**Searching among films with (11-20) faces for a given electron affinity**

Calculations with BLYP in VASP are used to find which of 10 films with (11-20) faces has an electron affinity of 3.686 eV, within 0.030 eV. They are made for one candidate at a time. A word on the structures: they were relaxed with PBEsol before the calculations reported here. The table below lists the band gap of each candidate, as known from earlier calculations.

| candidate | crystal structure | film | band gap (eV) |
|---|---|---|---|
| Al2GaIn2P5(11-20) | R3m | 8.0 Å | 1.45 |
| In2AsP(11-20) | P3m1 | 6.3 Å | 1.11 |
| AlInCdO4(11-20) | R3m | 8.3 Å | 1.32 |
| AlAuTe2(11-20) | P3m1 | 8.8 Å | 1.14 |
| GaInTe2(11-20) | R-3m | 4.2 Å | 0.49 |
| GeS(11-20) | R3m | 16.9 Å | 0.68 |
| YAlN2(11-20) | R-3m | 9.6 Å | 1.52 |
| GeTe(11-20) | R3m | 8.3 Å | 0.61 |
| SnGeSiC(11-20) | R3m | 7.5 Å | 0.19 |
| ZnSnSbAs(11-20) | R3m | 4.3 Å | 0.60 |

In earlier results for films with (11-20) faces, the crystals whose band gap is larger mostly have an electron affinity that is smaller. This trend guides the choice. The search starts with ZnSnSbAs(11-20). Its electron affinity is 3.971 eV. The result lies above the target. We therefore turn to a crystal with a larger band gap, namely GeTe(11-20) (0.61 eV), and obtain 3.726 eV. To bring the value down, we move to a larger band gap and take GeS(11-20), at 0.68 eV. The calculation gives 3.675 eV. With this, the crystal that matches the target of 3.686 eV has been found.